Finding the biaxial strain in the (0001) plane for a target effective hole mass in W4Se5S3 (P3m1)

This run series determines the biaxial strain in the (0001) plane at which the effective hole mass of W4Se5S3 (P3m1) reaches 1.035 mₑ, within 0.010 mₑ. Each run is an LDA calculation in SIESTA. Structure relaxation was done in a separate step with r2SCAN+D3(BJ). The available settings are limited to -2, -1, 0 and +1 %.

A first calculation is made at 0 %. It returns 0.842 mₑ. This value is too low. A single run does not show which direction raises it. A second run is therefore made at +1 %. It gives 0.759 mₑ.

A linear estimate from the last two runs puts the target near −2.3 %. The closest setting that can be used is −2 %. It gives 1.028 mₑ. The result is close enough to the target. The search finishes after three runs.